## Minimum direct gap among crystals of space group Cm

Search across 11 crystals of space group Cm. Target minimum direct gap: 1.03 eV ± 0.10 eV. Each candidate is run with r2SCAN in VASP 6.6.1. The crystal structures used here had been relaxed with PBE.

Available beforehand: mean atomic mass for every candidate.

| candidate | mean atomic mass (u) |
|---|---|
| AlGa3Sb3P | 79 |
| Al3Ga3In2N8 | 39 |
| AlGa3Se6 | 71 |
| MgZn2Cd3O6 | 49 |
| AlGaIn2S6 | 52 |
| CsAgH4SO5 | 30 |
| Mg2ScGa3O8 | 31 |
| GePb4Te2Se3 | 139 |
| Al4B3P7 | 26 |
| Sc2AlGa3N6 | 34 |
| CdPb4Te2Se3 | 143 |

Among crystals of space group Cm, earlier results link a higher mean atomic mass to a smaller minimum direct gap in most cases. The search uses this to pick the next candidate. Al3Ga3In2N8 is run first and gives 1.68 eV. This is too high, so a crystal with a higher mean atomic mass comes next: AlGa3Se6, whose mean atomic mass is 71 u. It gives 1.05 eV. The result is close enough to 1.03 eV, so this crystal is the one. Search finished.